For Zr3CN (R3c), the volume per atom depends on the biaxial strain in the (0001) plane. Using PET-OMat-S in UPET, we search for the biaxial strain in the (0001) plane that gives 15.07 Å³, within 0.05 Å³. Consider only 0, +1.2, +2.4 and +3.6 %, since runs at any other setting are not possible here.

At 0 %, the calculation yields 14.98 Å³.

With the value too low, the next setting is chosen on the side indicated by the fact that stretching a crystal usually gives it more volume. This is +1.2 %, and the result is 15.23 Å³.

The target 15.07 Å³ is bracketed by the adjacent settings 0 % and +1.2 %, but no setting gives a result within the tolerance. Of the two, 0 % is closer, at 14.98 Å³. A linear estimate places the target at about +0.4 %.